Among 12 films with (100) faces, I looked for one with a density of states near the Fermi level of 1.29 states/eV per atom, give or take 0.03 states/eV per atom. Each candidate was calculated separately with PBE in CP2K. The table below lists the mean nearest-neighbour distance of each candidate, as known from earlier calculations.

| candidate | crystal structure | film | mean nearest-neighbour distance (Å) |
|---|---|---|---|
| TiSi(100) | Cmmm | 9.0 Å | 2.63 |
| WMoSi4(100) | – | 8 Å, Si at the surface | 2.54 |
| IrO2(100) | rutile | 6.8 Å | 1.96 |
| WSi2(100) | I4/mmm | 6.5 Å | 2.55 |
| TiWO4(100) | Cmmm | 13.3 Å | 1.92 |
| HfNi2Si2(100) | I4/mmm | 5.6 Å | 2.35 |
| NiSi(100) | Pmmn | 9.0 Å | 2.31 |
| PdPtSi(100) | I-4m2 | 6.1 Å | 2.43 |
| TiPtSi2(100) | Pmn2_1 | 8.1 Å | 2.52 |
| PtMo(100) | Pmma | 4.5 Å | 2.63 |
| AlNiPdBi(100) | Pmn2_1 | 6.3 Å | 2.52 |
| TaV(100) | Cmmm | 9.6 Å | 2.63 |

Earlier results for films with (100) faces show that a larger mean nearest-neighbour distance mostly goes with a higher density of states near the Fermi level, so that's a useful guide for picking the next candidate.

I started with TiWO4(100), which gives 0.53 states/eV per atom. Too low means going to a larger mean nearest-neighbour distance. For WSi2(100) (mean nearest-neighbour distance 2.55 Å) the result is 0.70 states/eV per atom. Too low. Moving to a larger mean nearest-neighbour distance, the next candidate is PtMo(100) (2.63 Å), which gives 1.29 states/eV per atom. This one meets the target of 1.29 states/eV per atom, so the search ends here after three runs.